We looked for a net spin moment per atom of 1.11 μB, within 0.02 μB, among 8 crystals of the Cu3Au type. One candidate at a time was calculated with LDA in GPAW 26.7.0. The calculations used structures that had previously been relaxed with PBE.

For each candidate, the density of states near the Fermi level has been calculated previously. The values are collected below.

| candidate | DOS within 0.2 eV of the Fermi level (states/eV per atom) |
|---|---|
| Fe3Ge | 0.87 |
| MnNi3 | 1.27 |
| NbNi3 | 1.78 |
| FePt3 | 1.25 |
| FeNi3 | 0.80 |
| FeCo3 | 1.23 |
| MnPd3 | 1.07 |
| MnPt3 | 0.89 |

In earlier results for crystals of the Cu3Au type, crystals whose density of states near the Fermi level is higher mostly have a smaller net spin moment per atom. We rely on this trend when selecting candidates. NbNi3 was calculated first and gave a net spin moment per atom of 0.00 μB. The last result fell short of the target. We therefore moved to a lower density of states near the Fermi level and calculated MnPd3 (1.07 states/eV per atom), obtaining 1.11 μB. After two runs, MnPd3 gave 1.11 μB, which meets the target of 1.11 μB.